This section determines the biaxial strain in the (100) plane that gives Li3PO4 (Pmn2_1) a minimum direct gap of 6.09 eV, within 0.02 eV, from PBE calculations in VASP. The available settings are limited to -1.5, -0.75, 0, +0.75 and +1.5 %.

The search begins at 0 %, which gives 6.02 eV.
This is too low, and a single run does not show which way to go, so we add a run at +0.75 %. It gives 5.94 eV.
A linear estimate from the last two runs places the target near -0.66 %. We run the closest available setting, -0.75 %, and obtain 6.10 eV.
This value is within the tolerance, which ends the search.

The next table records the complete sequence of runs described in this section, in the order in which we made them.

| strain (%) | minimum direct gap (eV) |
|---|---|
| 0 | 6.02 |
| 0.75 | 5.94 |
| -0.75 | 6.10 |